**Tuning the mean nearest-neighbour distance of HfTaMoC3 (P-3m1) by pressure**

For HfTaMoC3 (P-3m1), the pressure is sought that gives a mean nearest-neighbour distance of 2.1902 Å to within 0.0020 Å. Each setting is evaluated with PBEsol in GPAW. Calculations are available only at 0, 5, 10, 15 and 20 GPa, so the question can be answered only for these settings.

A first calculation is made at 0 GPa and gives 2.2114 Å. Given that pressure usually brings the atoms closer together, and that the present value is too high, the setting 5 GPa follows. Its result is 2.2003 Å. From a straight line through the latest two points, the target is expected at about 9.5 GPa. The next run therefore uses 10 GPa, the closest available setting, and yields 2.1901 Å. With this value inside the tolerance, no further runs are needed.